## The in-plane stress of InAs (zinc blende) as a function of biaxial strain in the (001) plane

Using r2SCAN+D4 in VASP 6.6.1, I searched for the biaxial strain in the (001) plane that brings the in-plane stress of InAs (zinc blende) to 0.6 GPa, within 0.2 GPa. The available settings are -2, -1, +1 and +2 %. No runs are possible between or beyond these values.

The first run, at +2 %, gave 1.4 GPa. At this point the result was too high. It is known that more stretching needs more tensile stress, and that told me which side to search on. The next setting was -1 %, with a result of -0.8 GPa. Drawing a straight line through the last two results, I expected the target near +0.9 %. The closest setting I could use was +1 %, which gave 0.7 GPa. Since this lies within the tolerance, no further runs were needed. The search took three runs in total.

For reference, here are all of these runs in the order they were carried out.

| strain (%) | in-plane stress (GPa) |
|---|---|
| 2 | 1.4 |
| -1 | -0.8 |
| 1 | 0.7 |